This search looked for a crystal among 12 crystals of two elements whose mean nearest-neighbour distance came to 1.860 Å within 0.040 Å, calculating each candidate in turn with HSE06 in the unnamed code. The known values of mean atomic mass for the candidates were:

| candidate | mean atomic mass (u) |
|---|---|
| NbPt2 (I4/mmm) | 161.0 |
| GeC (Iba2) | 42.3 |
| TaGe (rock salt) | 126.8 |
| SnSb (Pmma) | 120.2 |
| WO3 (P4/nmm) | 58.0 |
| VIr3 (Cu3Au type) | 156.9 |
| Rh7Sn (Fm-3m) | 104.9 |
| Ta3Ru (Cmcm) | 161.0 |
| Ti5Ru3 (P4/mmm) | 67.8 |
| IrMo (Pmma) | 144.1 |
| TeO2 (P2_12_12_1) | 53.2 |
| Cu5Sn (R32) | 72.7 |

For crystals of two elements, earlier results showed that the mean nearest-neighbour distance was mostly larger where the mean atomic mass was higher. The search made use of this.

1. VIr3 was calculated first and gave 2.680 Å.
2. A result that high called for a lower mean atomic mass. The next candidate, Cu5Sn, with a mean atomic mass of 72.7 u, gave 2.641 Å.
3. This was too high, so a crystal with a lower mean atomic mass came next: GeC, with 42.3 u. It gave 1.761 Å.
4. A linear estimate through the last two results suggested a mean atomic mass near 45.7 u. The nearest remaining candidate, TeO2 at 53.2 u, yielded 1.862 Å.

With this result, the crystal that had been sought was found after four runs.